We now ask at which biaxial strain in the (001) plane the mean nearest-neighbour distance of Sr2MgIrO6 (Fm-3m) reaches 2.0844 Å, to within 0.0030 Å, and we answer this with calculations using PBE in the unnamed code. We should keep in mind that runs are possible only at -3.6, -2.4, -1.2 and 0 %.

We begin at 0 %, where the calculation yields 2.1207 Å. So far the result is too high. Physics tells us that stretching a crystal usually moves its atoms apart, and following that hint we move to -2.4 %, where the value comes out at 2.0909 Å.

Going on in the same direction, to -3.6 %, because the last step did not go far enough, we obtain 2.0758 Å. The neighbouring settings -3.6 % and -2.4 % give results on either side of the target of 2.0844 Å, yet neither falls within the tolerance. The closer of the two is -2.4 %, with 2.0909 Å, and a straight line between the two results would reach the target at about -2.9 %.

To summarise the procedure, the table lists every run described so far, in the sequence in which it was performed.

| strain (%) | mean nearest-neighbour distance (Å) |
|---|---|
| 0 | 2.1207 |
| -2.4 | 2.0909 |
| -3.6 | 2.0758 |